This search covers 12 crystals of the Cu3Au type. The target is a transverse speed of sound of 3.25 km/s, within 0.04 km/s. We run MEAM in LAMMPS 22 Jul 2025 for one candidate at a time. Earlier calculations provide one more number per candidate, the volume per atom. See the table.

| candidate | volume per atom (Å³) |
|---|---|
| CuPd3 | 13.80 |
| Al3Co | 13.81 |
| Ni3Pd | 12.10 |
| Co3Cu | 11.38 |
| CoCu3 | 11.79 |
| FeNi3 | 11.22 |
| NiPd3 | 13.99 |
| Ni3Cu | 11.13 |
| MnNi3 | 11.29 |
| Co3Ni | 11.00 |
| CoNi3 | 10.99 |
| NiCu3 | 11.57 |

Among crystals of the Cu3Au type, the transverse speed of sound is mostly lower where the volume per atom is larger. This is known from earlier results. We choose candidates with it in mind. We start with MnNi3. Its transverse speed of sound comes out as 2.90 km/s. The result is too low, so we go to a smaller volume per atom. The next candidate is CoNi3 (volume per atom 10.99 Å³). We get 3.27 km/s. The search ends here, after two runs. This is the crystal we looked for.